We searched among 11 crystals of space group R-3c for one with a band gap of 5.290 eV, within 0.200 eV, calculating the band gap of one candidate at a time with G0W0@PBE in VASP. The structures used here had first been relaxed with a different method, PBE. We already had the mean atomic mass for all candidates, as shown in the table.

\begin{tabular}{lr}
\hline
candidate & mean atomic mass (u) \\
\hline
WO3 & 58.0 \\
LaGaO3 & 51.3 \\
ZnCO3 & 25.1 \\
InBO3 & 34.7 \\
ScBO3 & 20.8 \\
TeO3 & 43.9 \\
GaF3 & 31.7 \\
InF3 & 43.0 \\
YGaO3 & 41.3 \\
AlF3 & 21.0 \\
Al2O3 & 20.4 \\
\hline
\end{tabular}

Among crystals of space group R-3c, earlier results showed that the band gap was mostly smaller where the mean atomic mass was higher. The search followed this trend.

A first run was made for ZnCO3, giving 5.953 eV. Since the last result was too high, a candidate with a higher mean atomic mass was taken. For GaF3 (31.7 u), 8.467 eV was obtained. Against expectation, GaF3 took the result further from the target. This showed that more than mean atomic mass was involved, and the search continued. Since the last result was too high, a candidate with a higher mean atomic mass was taken. For TeO3 (43.9 u), 2.436 eV was obtained. According to a straight line through the two latest points, the target corresponded to a mean atomic mass near 38.1 u. We chose YGaO3, whose mean atomic mass of 41.3 u came closest, and obtained 5.409 eV. This crystal fell within the tolerance, so the search was complete after four runs.